For Nb3Au2 (I4/mmm), we look for the strain along [001] under uniaxial stress that brings the transverse strain to −0.5 %, allowing a tolerance of 0.1 %. Each run is a PET-OMAD-S calculation in UPET 0.3.1. For this question, results are available only for -3, -1.5, +1.5 and +3 %.

We begin at −1.5 %, which gives 0.5 %. The result is too high. Physics helps with the next choice here: a crystal that is stretched in one direction usually shrinks across it. Following this, we move to +1.5 %, which gives −0.5 %. This is within the tolerance, so the search ends here.